The strain along [010] under uniaxial stress at which the volume per atom of TaNbSe3 (P2_1/m) reaches 20.163 Å³, within 0.030 Å³, is sought. It is determined by calculations with PBE in GPAW. The available settings are restricted to -3, -1.5, 0, +1.5 and +3 %.

The search is begun at 0 %, where 20.511 Å³ is found. So far the value is too high. It is known that stretching a crystal usually gives it more volume, and the search is therefore moved to -1.5 %, where 20.345 Å³ results. A linear estimate from the last two results places the target near -3.1 %. The closest setting available is -3 %, which yields 20.168 Å³. The target of 20.163 Å³ is thus reached within the tolerance, and the search ends here.

In the table below, each run is given in the order in which it was performed.

```json
[
  {"strain (%)": 0, "volume per atom (Å³)": 20.511},
  {"strain (%)": -1.5, "volume per atom (Å³)": 20.345},
  {"strain (%)": -3, "volume per atom (Å³)": 20.168}
]
```